**Which biaxial strain in the (010) plane gives Fe2Ni3Pd2Ru (Pmm2) the density we want**

Take Fe2Ni3Pd2Ru (Pmm2). Which biaxial strain in the (010) plane gives it a density of 10.04 g/cm³, to within 0.02 g/cm³? We'll find out by running PET-OMat-S in UPET. Runs are possible at -1.5, -0.75, 0, +0.75 and +1.5 %. That's the full list.

First run: 0 %. Result: 9.85 g/cm³. Our value is too low. Because stretching a crystal usually lowers its density, the next step is -1.5 %. It gives 10.03 g/cm³. Close enough to 10.04 g/cm³. We can stop.